Finding the biaxial strain in the (010) plane that gives TiWO5 (Amm2) the right density

To settle which biaxial strain in the (010) plane yields a density of 5.632 g/cm³ for TiWO5 (Amm2), within 0.010 g/cm³, a series of r2SCAN calculations was run in the unnamed code. Runs are available at -1.2, 0, +1.2 and +2.4 % and at no other settings.

To begin with, a run at 0 % gives 5.729 g/cm³. It is known that stretching a crystal usually lowers its density. Since the value found so far is too high, the search shifts accordingly to +2.4 %, where the result is 5.536 g/cm³. On a linear estimate, the target lies at about +1.2 %. The nearest setting that can be used is +1.2 %, and it gives 5.631 g/cm³. That falls inside the tolerance, which brings the search to a close.